Among 13 crystals that contain molybdenum, a crystal is sought whose density is 6.3 g/cm³, within 0.2 g/cm³. Each candidate is calculated in turn with GFN1-xTB, using tblite.

The table below gives the known mean atomic mass of every candidate.

\begin{tabular}{lr}
\hline
candidate & mean atomic mass (u) \\
\hline
NbWMoS6 (Cm) & 62.78 \\
Ru11Mo (Pmm2) & 100.64 \\
WMoSe2S2 (Pm) & 83.64 \\
WMoSe4 (Pmma) & 99.28 \\
TaW2MoS8 (Pmm2) & 75.09 \\
TaMo3S8 (Imm2) & 60.44 \\
TaWMo2Se8 (Pmm2) & 99.04 \\
NbWMo2Se8 (Imm2) & 91.70 \\
TiMo2SnS8 (C2/m) & 51.25 \\
TaWMo2S8 (P3m1) & 67.76 \\
MoSe3 (P4/ncc) & 83.22 \\
W3MoSe8 (P6\_3/mmc) & 106.60 \\
W2MoSe3S3 (Cm) & 88.52 \\
\hline
\end{tabular}

For crystals that contain molybdenum, previous results indicate that the density is mostly higher where the mean atomic mass is higher. Candidates are chosen accordingly.

1. Starting with TiMo2SnS8, the result is 4.4 g/cm³.
2. The result falls short of the target, so the search turns to a higher mean atomic mass. With TaWMo2S8, whose mean atomic mass is 67.76 u, the value is 6.5 g/cm³.

With the target at 6.3 g/cm³, this result is close enough, and the search concludes with this crystal.